### Matching a required mean nearest-neighbour distance within a set of crystals of space group P-6

Which of 10 crystals of space group P-6 has a mean nearest-neighbour distance of 3.190 Å, within 0.030 Å? Candidates were calculated one at a time using PET-MAD-S 1.6 in UPET 0.3.1.

The mean atomic mass of each candidate was already known and is listed below.

```
candidate   mean atomic mass (u)
TaNbC2                        74
Ta2NbV3N6                     58
Si3Sn3N8                      39
Ge3Sn3P2N6                    51
NbVN2                         43
Ca3Ag3As2P                    69
La2I3Br3                     112
TaVN2                         65
Ge3Sn3P6N2                    56
Zr3V2Ru3Si                    79
```

Earlier results for crystals of space group P-6 showed that those with a higher mean atomic mass mostly had a larger mean nearest-neighbour distance. This trend was used to choose the next candidate.

Run one was done for Ta2NbV3N6 and gave 1.971 Å.

With the result too low, the search moved to a higher mean atomic mass: La2I3Br3 (112 u), which gave 3.210 Å.

La2I3Br3 gave 3.210 Å and met the target. The search was closed after two runs.